## Crystals of space group R-3m: screening by mean nearest-neighbour distance

Among 13 crystals of space group R-3m, one with a mean nearest-neighbour distance of 3.05 Å within 0.04 Å is sought. r2SCAN+D3(BJ) calculations in GPAW treat one candidate at a time. The candidates and their mean atomic masses, known in advance:

```
candidate  mean atomic mass (u)
Sb2Te3                    125.3
Bi2S3                     102.8
Bi2Te3                    160.2
LiBiF4                     48.7
MgCl2                      31.7
ScHO2                      19.5
GeSe2                      76.9
Bi2Se3                    131.0
Se                         79.0
In2Te3                    122.5
Li9PN2                     10.1
CuO2                       31.8
GaS                        50.9
```

Within crystals of space group R-3m, earlier data link a higher mean atomic mass with a larger mean nearest-neighbour distance in most cases. This guides the choice, and the rule is not applied beyond crystals of space group R-3m.

A first calculation for Bi2S3 yields 2.77 Å.

Below target, so a higher mean atomic mass is needed. Sb2Te3, at 125.3 u, gives 3.03 Å.

The value lies within the tolerance, so this crystal is the answer to the search.